Among 12 crystals of four elements, I searched for one with a volume per atom of 9.404 Å³, within 0.600 Å³. The calculations used PBE in VASP 6.6.1, one candidate per run.

The candidates and their known mean atomic mass:

```
candidate	structure	mean atomic mass (u)
Na2La2SeO3	Imm2	56.3
LuFe5Ni4Mo3	Cm	75.1
ScTa2FeO8	Imm2	49.2
CoNi3PdPt3	Pmm2	115.8
Al2Ga7InAs10	Pm	70.3
KScNb2O6	P4/mmm	36.6
MgHfAl2O6	Pmma	35.3
Cs2ZrWCl6	P-3m1	75.4
Rb2NaYF6	Fm-3m	39.7
ScGaCu2O4	P-3m1	38.2
Tb5Dy3Al3Fe	P6_3mc	118.2
YScInN3	Cmmm	48.5
```

I went by a trend seen in earlier results for crystals of four elements. Those with a higher mean atomic mass mostly have a larger volume per atom.

The first candidate is Cs2ZrWCl6. Its volume per atom comes out as 29.307 Å³.

That is too high. So the next candidate has a lower mean atomic mass: MgHfAl2O6, at 35.3 u. It gives 9.705 Å³.

This is the one. The search among the crystals stops here.